At which strain along [0001] under uniaxial stress does the volume per atom of Zn8TeSe7 (R3m) reach 23.24 Å³, within 0.02 Å³? This was determined with PBEsol calculations in VASP 6.6.1. At -1.5, -0.75, 0, +0.75 and +1.5 %, and at no other setting, runs could be performed.

The search begins at 0 %, where the result is 23.07 Å³. It is known that stretching a crystal usually gives it more volume. With the current value too low, +0.75 % is chosen next and yields 23.16 Å³. A straight line through the last two runs reaches the target at about +1.42 %. The nearest available setting is +1.5 %, which gives 23.25 Å³. This lies within the tolerance, so the search ends here.